### Share of Si replaced by Ru required for a target lattice parameter b in Si2N2O (Cmc2_1)

For Si2N2O (Cmc2_1), the share of Si replaced by Ru that gives a lattice parameter b of 5.530 Å within 0.002 Å is determined with PBEsol, using the unnamed plane-wave code. No settings other than 0, 6.25, 12.5 and 25 % can be used for runs.

A value of 5.556 Å results from the initial run at 25 %. 12.5 % was chosen next and gave 5.545 Å. It was selected because the first run, made at an extreme setting, gave a value that was too high, which leaves only the settings on one side. The direction of the last step was correct, though not sufficient. At 6.25 %, further along, 5.530 Å is obtained. This is within the tolerance, and the search ends after three runs.